Among 11 crystals of space group P-3m1, we looked for one with a formation energy of -0.51 eV/atom, within 0.10 eV/atom. The formation energy was calculated with RPBE in VASP, candidate by candidate. We started from earlier results. The table gives the mean nearest-neighbour distance for each candidate.

```
candidate  mean nearest-neighbour distance (Å)
BaMg2P2                                 2.7881
Nb4Ru2CN                                2.3411
BaMg2Sb2                                3.0718
Al2Ni                                   2.4980
Nb4Si2CN                                2.3371
SnSiO4                                  1.7466
Nb4Al2CN                                2.3716
TiSiO4                                  1.7066
ZrSiO4                                  1.7631
SiCO4                                   1.4709
HfSiO4                                  1.7561
```

Among crystals of space group P-3m1, a larger mean nearest-neighbour distance had mostly gone with a higher formation energy in earlier results. We used this to choose.

1. We started with Al2Ni. It gave -0.31 eV/atom.
2. Too high. The next candidate needed a smaller mean nearest-neighbour distance. Nb4Al2CN had 2.3716 Å and gave -0.57 eV/atom.

This was the crystal we were looking for. The search stopped.